The aim is to find the shear strain between [11-20] and [1-100] at which the mean nearest-neighbour distance of AlGa2P3 (P3m1) reaches 2.4172 Å, within 0.0005 Å. This is determined by calculations with GFN1-xTB in tblite. The set of admissible settings is restricted to 0, +1.2, +2.4 and +3.6 %.

Starting at 0 %, the value obtained is 2.4203 Å.

At the extreme setting used first, the computed value is too high. The remaining settings lie on a single side, and +1.2 % is taken next. It gives 2.4175 Å. The deviation from 2.4172 Å is within the tolerance. The search is therefore complete after two runs.